For FeCo3Ge (Cmcm), the pressure that brings the lattice parameter b to 14.1989 Å within 0.0070 Å was sought through calculations with r2SCAN in the unnamed code. Results can be obtained at 0, 2, 4 and 6 GPa, and at no other settings.

Initially, a value of 14.2857 Å was obtained at 0 GPa. Because pressure usually shortens the lattice parameters, a value that is too high indicates on which side the next setting should lie. Accordingly, 2 GPa was tried, with a result of 14.2406 Å. A linear estimate from the last two runs places the target near 3.8 GPa. The run was made at 4 GPa, the closest setting available, and gave 14.1982 Å. This result is within the tolerance, so the search was concluded.